Which shear strain between [0001] and [11-20] brings the mean nearest-neighbour distance of Ru (hcp) to a set value?

We look for the shear strain between [0001] and [11-20] that brings the mean nearest-neighbour distance of Ru (hcp) to 2.633 Å, with a tolerance of 0.002 Å. Each run uses PBE in CP2K. For this task, you pick your runs from 0, +1.5, +3 and +4.5 % and from nothing else.

The search begins at +1.5 %, which gives 2.650 Å. The value is above the target. A single run gives no direction, so you try +4.5 % next and get 2.618 Å. A straight line through the two latest points meets the target at roughly +3.1 %. At +3 %, the nearest setting, the result is 2.634 Å. With this result the search is complete.